The target was a band gap of 0.62 eV, within 0.06 eV. The candidates were 8 crystals of space group I-4. I calculated one at a time, with PBEsol in GPAW with local orbitals. I didn't relax the structures with the method used here. They had been relaxed with r2SCAN beforehand.

These are the known mean atomic masses of the candidates:

| candidate | mean atomic mass (u) |
|---|---|
| Be2SiGeAs4 | 52 |
| AlAgPbTe4 | 122 |
| Ga2CuAuSe4 | 89 |
| GaAsS4 | 45 |
| ZnCu2GeSe4 | 73 |
| ZnCu2PbS4 | 66 |
| AlAsS4 | 38 |
| In2HgTe4 | 134 |

For crystals of space group I-4, earlier results show a clear trend. A higher mean atomic mass usually means a smaller band gap. So I picked candidates with that in mind. ZnCu2PbS4 came first, with a result of 0.00 eV. Too low. Next was AlAsS4, with a lower mean atomic mass of 38 u. The result was 1.57 eV. A linear estimate from the last two results points to a mean atomic mass near 55 u. The closest remaining candidate is Be2SiGeAs4 (52 u). The result was 0.60 eV. This one fits, so I stopped here.